The question is which of 15 crystals that contain germanium has a transverse speed of sound of 2.85 km/s, within 0.10 km/s. We calculate the transverse speed of sound with SevenNet-0 in SevenNet 0.13.0, one candidate at a time.

For each candidate, the mean nearest-neighbour distance is known from previous calculations, as listed below.

| candidate | mean nearest-neighbour distance (Å) |
|---|---|
| Ge4Te3Se (Pm-3m) | 2.97 |
| MgZnSiGeO6 (R3) | 1.87 |
| Si2GePbO8 (C2/m) | 1.85 |
| Ge9Pb (R3m) | 2.52 |
| Si5Ge6Sn (Pmm2) | 2.44 |
| HfSiGePbO8 (P-1) | 1.88 |
| MgGeN2 (R-3m) | 2.11 |
| Fe6SiGeB (P-6) | 2.24 |
| Si2Ge3Sn (I-4m2) | 2.47 |
| Ti3Co3Si2Ge (P-6) | 2.43 |
| LiAlSiGeO6 (C2) | 1.74 |
| LuTaSiGeO8 (I-4m2) | 1.78 |
| W2MoSi5Ge (Cm) | 2.62 |
| Si5Ge3Sn2 (Cm) | 2.45 |
| Pd6Si2Ge (P-62c) | 2.49 |

Earlier results for crystals that contain germanium show that those with a larger mean nearest-neighbour distance mostly have a lower transverse speed of sound. We use this to guide the choice of candidates.

1. We started with LiAlSiGeO6, which gives 4.05 km/s.
2. Since the value is too high, we picked Fe6SiGeB, which has a larger mean nearest-neighbour distance of 2.24 Å. The result is 2.85 km/s.

This crystal is the one we were looking for, so the search stops here.